Selection of a crystal by maximum gap near the Fermi level from point defects in crystals that contain oxygen

Which of 8 point defects in crystals that contain oxygen has a maximum gap near the Fermi level of 3.802 eV, within 0.030 eV? We calculated the maximum gap near the Fermi level with vdW-DF-C09 in SIESTA, one candidate at a time.

As a starting point, the table below lists the change in volume per atom of each candidate as obtained in earlier calculations.

| candidate | crystal structure | defect | change in volume (%) |
|---|---|---|---|
| TiGeN2O | Cm | 8.33% C | 1.93 |
| Pb3O4 | P4_2/mbc | Sn-doped, cell of 28 atoms | -1.36 |
| KLaTi2O6 | P4/mmm | 16.7% N | 2.17 |
| MgZnO2 | P4/mmm | 10% In | 3.37 |
| WO3 | P6/mmm | 3.7% Si | 1.72 |
| LaYTa2O8 | P2 | 12.5% Cl | 15.91 |
| GeO2 | rutile | 6.25% Pb | 2.98 |
| SnO2 | Pa-3 | Ta-doped, cell of 24 atoms | 0.86 |

Earlier results establish a tendency within point defects in crystals that contain oxygen: those with a larger change in volume per atom mostly have a larger maximum gap near the Fermi level. The candidates were chosen with this in mind.

For TiGeN2O with 8.33% C, the first candidate, the calculation yields 1.511 eV.

As the result falls short of the target, we turned to a crystal with a larger change in volume per atom, namely MgZnO2 with 10% In (3.37 %), which yields 1.298 eV.

Contrary to the rule of thumb, the result for MgZnO2 with 10% In moved away from the target, indicating that the change in volume per atom is not the only factor. With the value below the target, the search moved to LaYTa2O8 with 12.5% Cl, a crystal with a larger change in volume per atom (15.91 %), which gives 3.785 eV.

With the tolerance met, this crystal is identified as the one sought.